A crystal with a chosen minimum direct gap among crystals of four elements

The question was which of 13 crystals of four elements comes to a minimum direct gap of 3.310 eV, within 0.100 eV. I calculated the minimum direct gap one candidate at a time with LAK in VASP. Each candidate's formation energy was already available from earlier calculations, and the table below lists them.

| candidate | formation energy (eV/atom) |
|---|---|
| Cs4CaPb3Br12 (Im-3m) | -1.841 |
| Zr2SiGeO8 (Imm2) | -2.926 |
| NaLaSn2O6 (P4/mmm) | -2.419 |
| ScInBN3 (P3m1) | -0.007 |
| BaZnPF (P4/nmm) | -2.150 |
| Cs2AgSbBr6 (Fm-3m) | -1.412 |
| Y2Sc2InN5 (R-3m) | -1.547 |
| Y3Al2InN6 (P31m) | -1.256 |
| Ba2WTeO8 (I-4) | -2.504 |
| Ga2InB2P5 (I-4m2) | -0.206 |
| Ga2InB2As5 (I-4m2) | -0.063 |
| ZrHfPb2O6 (P4/mmm) | -2.865 |
| TiPbSO2 (P4/mmm) | -2.005 |

Among crystals of four elements, a higher formation energy has mostly gone with a smaller minimum direct gap in earlier results, which helped decide which candidate to try.

1. I started with Ga2InB2As5, whose minimum direct gap came out at 0.637 eV.
2. To bring the value up, the next candidate needed a lower formation energy, so I took Ba2WTeO8 (-2.504 eV/atom), which gave 3.941 eV.
3. A linear estimate from the last two results gives a formation energy of roughly -2.038 eV/atom, so I took TiPbSO2, the nearest of those left at -2.005 eV/atom, and got 0.737 eV.
4. On a straight line through the previous two points the target falls at a formation energy of about -2.406 eV/atom. Taking the nearest candidate left, NaLaSn2O6 (-2.419 eV/atom), gave 3.321 eV.

That matches 3.310 eV, so this crystal is the one the search was after.